The search covers 11 films with (110) faces that contain oxygen. Target: a band gap of 3.849 eV, within 0.200 eV. Each candidate is calculated in turn, with PBE in Quantum ESPRESSO.

Earlier calculations supply the mean nearest-neighbour distance for each candidate. The table below gives them.

```
candidate       crystal structure                    film  mean nearest-neighbour distance (Å)
ZrHfO4(110)                I4_1/a                   7.2 Å                               2.0230
Mg3Zn2O5(110)              I4/mmm                   4.3 Å                               2.1238
LaSO(110)                    Cmce                   5.4 Å                               2.1660
NbCrO4(110)                I4_1md                   9.4 Å                               1.9002
Ba2CaOsO6(110)              Fm-3m                  11.9 Å                               2.1367
SiGeO4(110)                C222_1                  10.2 Å                               1.6671
SiO2(110)                  rutile                  12.0 Å                               1.7389
TiO2(110)                  rutile                  13.1 Å                               1.8749
Cd3Hg2O5(110)                   –  8 Å, Hg at the surface                               2.3324
V2Cd2O7(110)                 C2/m                  16.6 Å                               1.8167
MgO(110)                rock salt                  18.0 Å                               2.0877
```

Among films with (110) faces that contain oxygen, a larger mean nearest-neighbour distance mostly goes with a smaller band gap. Earlier results show this. The choice of candidate follows it.

First up: V2Cd2O7(110), with a calculated band gap of 2.535 eV.

Too low. SiGeO4(110), with a smaller mean nearest-neighbour distance of 1.6671 Å, comes next. It yields 3.982 eV.

This crystal meets the target of 3.849 eV. The search stops.